# Finding the biaxial strain in the (001) plane that gives ZrPtSi (half-Heusler) the wanted volume per atom

The task is to find the biaxial strain in the (001) plane that brings the volume per atom of ZrPtSi (half-Heusler) to 18.952 Å³, within 0.010 Å³, using PBE in VASP. The runs available to us cover -1.5, -1, -0.5 and 0 %, and nothing in between.

At 0 %, the first calculation comes out at 19.201 Å³. Here is the reasoning. The value is too high, and stretching a crystal usually gives it more volume. Following that, we pick -0.5 % and get 19.116 Å³. A straight line through the last two runs hits the target at about -1.46 %. The nearest available setting is -1.5 %, and there we get 18.952 Å³. This one meets the target, since -1.5 % gives 18.952 Å³, and we needed three runs to get there.

Now lining up the runs in the order they were made gives the following table.

| strain (%) | volume per atom (Å³) |
|---|---|
| 0 | 19.201 |
| -0.5 | 19.116 |
| -1.5 | 18.952 |